For Co3Rh2 (Fmmm), the lattice parameter c depends on the pressure. Using PBEsol in VASP 6.6.1, we search for the pressure that gives 20.906 Å, within 0.020 Å. Consider only 0, 2.5, 5 and 10 GPa, since runs at any other setting are not possible here.

A first calculation at 0 GPa gives 21.077 Å.

With the value too high, the next setting is chosen on the side indicated by the fact that pressure usually shortens the lattice parameters. This is 2.5 GPa, and the result is 20.996 Å.

A straight line through the last two runs reaches the target at about 5.3 GPa. The nearest available setting is 5 GPa, which gives 20.919 Å.

This meets the target of 20.906 Å within the tolerance. The search ends after three runs.